Among 9 crystals of space group Aem2 that contain selenium, we look for one with a lattice parameter c of 12.259 Å within 0.040 Å. MACE-MPA-0 calculations in MACE 0.3.16 handle one candidate after the other. The mean atomic mass is available in advance for every candidate and appears in the table below.

| candidate | mean atomic mass (u) |
|---|---|
| AlInAg2Se4 | 84.18 |
| ZnIn2Se4 | 87.27 |
| MgSnSeC | 58.50 |
| MgAg2GeSe4 | 78.57 |
| In2CdSe4 | 93.99 |
| In2CdTe2Se2 | 107.88 |
| GaInCu2Se4 | 78.44 |
| CsErSe3S | 94.86 |
| Mg2ZnHgTe3Se | 97.04 |

This trend holds for crystals of space group Aem2 that contain selenium in earlier results: as the mean atomic mass gets higher, the lattice parameter c mostly gets larger. It guides which candidate comes next. The search begins with GaInCu2Se4, which gives 11.609 Å. To raise the value, the next candidate is AlInAg2Se4, with a higher mean atomic mass of 84.18 u. It gives 11.689 Å. That is too low, so the next candidate has a higher mean atomic mass: CsErSe3S, at 94.86 u. It gives 8.754 Å. With CsErSe3S, the value moves away from the target, which shows that the mean atomic mass is not the only factor at work. Since the value is too low, we move to a higher mean atomic mass and calculate In2CdTe2Se2 (107.88 u), which yields 12.260 Å. The result falls within the tolerance of the target, so this crystal is the one sought, found after four runs.